Which share of Sn replaced by Si gives Li2SnF6 (P321) a formation energy of −2.9390 eV/atom, to within 0.0200 eV/atom? This is determined by calculations with SevenNet-l3i5+D3(BJ) in SevenNet. The choice of setting is restricted to 0, 33.3, 66.7 and 100 %.

Starting at 66.7 % gives −3.0661 eV/atom. This is under the target. A second point is needed to see which way to move, so the next run is at 100 %: −3.2022 eV/atom. From the last two runs, a linear estimate gives roughly 36 %. The closest setting that can be used is 33.3 %. It yields −2.9316 eV/atom. That meets the target of −2.9390 eV/atom. Search complete.